# Tuning the density of Ca2ZnN2 (I4/mmm) by share of Ca replaced by Sr

Calculations with LDA in GPAW are used to find the share of Ca replaced by Sr that brings the density of Ca2ZnN2 (I4/mmm) to 5.0 g/cm³, within 0.1 g/cm³. Calculations can be done at 0, 25, 50, 75 and 100 % and at no other setting.

A first calculation at 50 % yields 4.4 g/cm³. Too low as it stands, the result leaves the direction open, so a second run is made at 0 %, giving 3.8 g/cm³. By a linear estimate from the last two runs, the target lies at about 100 %. The next run is at 100 %, the nearest available setting, and gives 5.0 g/cm³. This agrees with 5.0 g/cm³ to within the tolerance, and the search is complete.

All runs described in this section are collected in the following table in the order they were carried out.

```
share replaced (%)	density (g/cm³)
50	4.4
0	3.8
100	5.0
```